### Lattice parameter c of MoB (I4_1/amd) as a function of pressure

We search for the pressure that brings the lattice parameter c of MoB (I4_1/amd) to 16.8596 Å within 0.0050 Å, using SCAN+rVV10 in VASP. The available runs cover 0, 2, 4 and 6 GPa and no settings in between.

At 0 GPa, the first run yields 16.9558 Å.

The current result is too high, and pressure usually shortens the lattice parameters. The search therefore tries 4 GPa next and obtains 16.8914 Å.

The straight line through the two latest runs hits the target at about 6.0 GPa. We take 6 GPa, the nearest setting, and obtain 16.8606 Å.

The result lies within the tolerance, which ends the search after three runs.

The following table collects all runs from this study in the order they were carried out.

```
pressure (GPa),c (Å)
0,16.9558
4,16.8914
6,16.8606
```